A target maximum atomic spin moment among films that contain cobalt

The aim is to find, among 15 films that contain cobalt, one whose maximum atomic spin moment comes to 4.132 μB, within 0.080 μB. I ran PW91 in SIESTA for one candidate at a time. I took the crystal structures as relaxed with PBEsol and did not relax them again.

For reference, this table shows the density of states near the Fermi level of each candidate from earlier calculations.

| candidate | crystal structure | film | DOS within 0.2 eV of the Fermi level (states/eV per atom) |
|---|---|---|---|
| BaCo2As2(101) | I4/mmm | 3.7 Å | 1.02 |
| InFeCo2(110) | Heusler | 8.3 Å | 0.91 |
| FeCoNi2(110) | Pmmm | 4.0 Å | 1.01 |
| FeCoPd(0001) | – | 12 Å, Pd at the surface | 0.80 |
| KMnCoAs2(100) | I-4m2 | 5.7 Å | 0.49 |
| Fe2CoRh(110) | P4/mmm | 6.1 Å | 0.68 |
| CoIr2(0001) | CdI2 type | 12.7 Å | 1.30 |
| InCo3Ni3Pd2(11-20) | – | 8 Å, In at the surface | 1.22 |
| FeCo2(0001) | – | 12 Å, Co at the surface | 1.19 |
| TiMnCo2(110) | – | 8 Å, Mn at the surface | 0.78 |
| CoNiPd(11-20) | – | 8 Å, Pd at the surface | 1.16 |
| MnCoNi2B2(110) | Fmm2 | 7.2 Å | 0.72 |
| Mn3Co2O5(001) | – | 11 Å, Co at the surface | 0.61 |
| Mn2CoNi(110) | P4/mmm | 6.1 Å | 1.11 |
| Co3Ni3Pd2Pt(11-20) | – | 8 Å, Pt at the surface | 1.22 |

For films that contain cobalt, the earlier data suggest a pattern: the density of states near the Fermi level and the maximum atomic spin moment mostly move in opposite directions. So when I needed a smaller maximum atomic spin moment, I looked at candidates with a higher density of states near the Fermi level.

I started with TiMnCo2(110), whose maximum atomic spin moment came out as 3.576 μB. Too low. I picked Mn3Co2O5(001) next, with a lower density of states near the Fermi level of 0.61 states/eV per atom, and obtained 4.096 μB. That matches the target of 4.132 μB within the tolerance, which makes this crystal the one sought. The search took two runs.